**Finding a crystal of the right net spin moment per atom among films with (100) faces**

The task is to find which of 15 films with (100) faces has a net spin moment per atom of 1.013 μB, within 0.080 μB. The net spin moment per atom is calculated for one candidate at a time, with LDA in SIESTA. The calculations use crystal structures that had already been relaxed with another method, PBE.

Each candidate has already had its density of states near the Fermi level calculated, and these earlier results are summarised below.

```
candidate       crystal structure                    film  DOS within 0.2 eV of the Fermi level (states/eV per atom)
Mn2GaSi(100)               Pmn2_1                   5.8 Å                                                       0.64
MnFeNi2(100)                I-4m2                   7.1 Å                                                       1.12
FeCo(100)                       –  8 Å, Fe at the surface                                                       1.16
VWMoSi2Ge(100)                  –   8 Å, V at the surface                                                       0.81
Fe2CoNi(100)                 Imm2                   7.4 Å                                                       0.98
Mn3P2Te(100)                    –  8 Å, Te at the surface                                                       0.79
CrGeTe2(100)                 Pnnm                  10.2 Å                                                       0.32
MnFe2Co3(100)                   –  8 Å, Mn at the surface                                                       0.98
Fe2As(100)                 P4/nmm                   7.3 Å                                                       1.12
TiVO4(100)                  I-4m2                   7.5 Å                                                       0.46
FeCoNi(100)                  I4mm                   3.7 Å                                                       1.36
Ni2Au(100)                   C2/m                   6.5 Å                                                       1.69
CoRuSi2(100)                 P2_1                   9.2 Å                                                       0.51
Fe2Co5(100)                  C2/m                   3.9 Å                                                       1.59
Fe2Co3Pt(100)                   –  8 Å, Pt at the surface                                                       1.18
```

To decide which candidate to try, we rely on earlier results for films with (100) faces, in which those with a higher density of states near the Fermi level mostly also have a larger net spin moment per atom. We start with MnFe2Co3(100) and obtain a net spin moment per atom of 2.386 μB. Since the result is above the target, we turn to a crystal with a lower density of states near the Fermi level, namely CrGeTe2(100) (0.32 states/eV per atom). It gives 0.999 μB. This crystal satisfies the target of 1.013 μB, which ends the search.